Looking for a target Debye temperature among crystals of space group Cmcm

The goal: among 9 crystals of space group Cmcm, find a Debye temperature of 152 K. Within 20 K is fine. The Debye temperature comes from PET-OMat-S, run in UPET, candidate by candidate. Each candidate has a known mean nearest-neighbour distance from earlier calculations. They are listed below.

```
candidate  mean nearest-neighbour distance (Å)
K4Sb3                                   3.3127
Si3Ge                                   2.3851
FeAsO4                                  1.7576
Ge3Pb                                   2.5595
TaFeO4                                  1.8801
Na2PdAs2                                2.7312
Ti3Co2Si3                               2.3644
ZrTi2N3                                 2.1365
Li2Mg                                   2.9237
```

Earlier results on crystals of space group Cmcm tell us something. Mean nearest-neighbour distances and Debye temperatures mostly move in opposite directions there. A larger mean nearest-neighbour distance points to a lower Debye temperature. That guides the search. The first run is ZrTi2N3, and it gives 716 K. Too high. So next we want a larger mean nearest-neighbour distance. That's Li2Mg, at 2.9237 Å. It gives 342 K. That's above the target. We go for a larger mean nearest-neighbour distance: K4Sb3, with 3.3127 Å. Result: 165 K. So the answer is K4Sb3, with 165 K. We needed three runs to get there.